### Target elastic constant C11: a search over crystals of space group P-6m2

Which of 9 crystals of space group P-6m2 has an elastic constant C11 of 694.1 GPa, within 10.0 GPa? The elastic constant C11 is calculated one candidate at a time with MACE-MPA-0 in MACE 0.3.16. The table below lists the mean nearest-neighbour distance of each candidate from earlier calculations.

| candidate | mean nearest-neighbour distance (Å) |
|---|---|
| Mn2Co2SiGe | 2.38 |
| W2Mo3N5 | 2.17 |
| HfCo6Si2Ge4 | 2.40 |
| TbGaAs | 2.75 |
| Ti12TlCd2Sn | 2.90 |
| Co3Cu | 2.47 |
| Ni4Te3Se | 2.62 |
| Sc2GaInSe6 | 2.65 |
| TiCo4Ge | 2.39 |

Earlier results for crystals of space group P-6m2 show that those with a larger mean nearest-neighbour distance mostly have a lower elastic constant C11. This guides the choice.

The search begins with Mn2Co2SiGe. The calculated elastic constant C11 is 328.3 GPa.

The value is below the target, so we pick a smaller mean nearest-neighbour distance. W2Mo3N5 has 2.17 Å and gives 698.0 GPa.

That is within the tolerance, so this crystal is the one sought. The search took two runs.